Screening crystals that contain hafnium for a chosen maximum zone-centre phonon frequency without LO shift

There are 16 crystals that contain hafnium to choose from. We want a maximum zone-centre phonon frequency without LO shift of 409.10 cm⁻¹, with a tolerance of 20.00 cm⁻¹. UPET computes one candidate at a time with PET-MAD-S 1.6.

The table gives the mean nearest-neighbour distance for each candidate. These values come from earlier calculations.

```
candidate    structure  mean nearest-neighbour distance (Å)
HfTi3CN3           R3m                                2.154
HfSi4Ge4C          R3m                                2.267
ZrHfSiGe        Pmn2_1                                2.620
HfZnF6             R-3                                2.007
HfSiO4        I4_1/amd                                1.705
HfPtSi2         Pmn2_1                                2.577
ZrHf2TiN4        I-4m2                                2.226
Hf3Ge3N8          Imm2                                1.959
Hf2TiC3         I4/mmm                                2.225
ZrHfGe2S8         P422                                2.336
Hf5C2N3         I4/mmm                                2.265
ZrHfTa2S8         P422                                2.425
HfTa3WC5          Imm2                                2.212
HfZn2      cubic Laves                                2.714
HfWS5             I4mm                                2.281
Hf4Al2CN         P-3m1                                2.417
```

The choice rests on earlier results for crystals that contain hafnium. There, a larger mean nearest-neighbour distance mostly comes with a lower maximum zone-centre phonon frequency without LO shift.

1. The first candidate is HfTi3CN3. Its maximum zone-centre phonon frequency without LO shift comes out as 608.82 cm⁻¹.
2. The result lies above the target. So we move to a larger mean nearest-neighbour distance. Hf4Al2CN, with 2.417 Å, gives 611.67 cm⁻¹.
3. Hf4Al2CN breaks the rule of thumb. Its result moved away from the target. The mean nearest-neighbour distance does not settle the matter alone. We keep searching. As the value exceeds the target, a crystal with a larger mean nearest-neighbour distance is chosen next. This is HfZn2, at 2.714 Å, and the result is 279.43 cm⁻¹.
4. A linear estimate asks for a mean nearest-neighbour distance of about 2.598 Å. Of the remaining crystals, HfPtSi2 is nearest, with 2.577 Å. This gives 373.39 cm⁻¹.
5. The result lies below the target. So we move to a smaller mean nearest-neighbour distance. ZrHfTa2S8, with 2.425 Å, gives 410.62 cm⁻¹.

This crystal is the one we were looking for. The search ends.